A search among crystals that contain carbon for a crystal with a given entropy at 298 K

Which of 13 crystals that contain carbon has an entropy at 298 K of 12.27 J/(K·mol of atoms), within 0.60 J/(K·mol of atoms)? We answer this by calculating one candidate at a time with PBEsol in Quantum ESPRESSO 7.5.

Earlier calculations already give the volume per atom for every candidate. These values are collected in the following table.

| candidate | volume per atom (Å³) |
|---|---|
| CO2 (P4_32_12) | 7.6 |
| CaCN2 (R-3m) | 14.3 |
| HfTiC2 (P4/mmm) | 11.2 |
| Ti3AlC (Pm-3m) | 14.2 |
| CsRbPdC2 (P3m1) | 27.0 |
| TaC (WC type) | 11.3 |
| YB2C2 (P4/mbm) | 10.0 |
| TaSi2C3 (I-4m2) | 11.6 |
| CaCdC2O6 (R-3) | 11.8 |
| Sc3InC (Pm-3m) | 18.2 |
| LaB2C2 (P4/mbm) | 11.3 |
| ZrNb3C4 (Pm-3m) | 11.4 |
| ScB2C2 (P4/mbm) | 8.9 |

Among crystals that contain carbon, a larger volume per atom mostly goes with a higher entropy at 298 K, as earlier results show. We use this to choose which candidate to calculate.

The first calculation, for Ti3AlC, gives 21.53 J/(K·mol of atoms). The value exceeds the target. A candidate with a smaller volume per atom is CO2 (7.6 Å³), and its result is 7.84 J/(K·mol of atoms). A straight line through the two latest points gives a volume per atom of about 9.7 Å³. The nearest candidate left is YB2C2 (10.0 Å³), which gives 12.03 J/(K·mol of atoms). This value matches the target of 12.27 J/(K·mol of atoms), so the crystal is the one sought, and we stop here.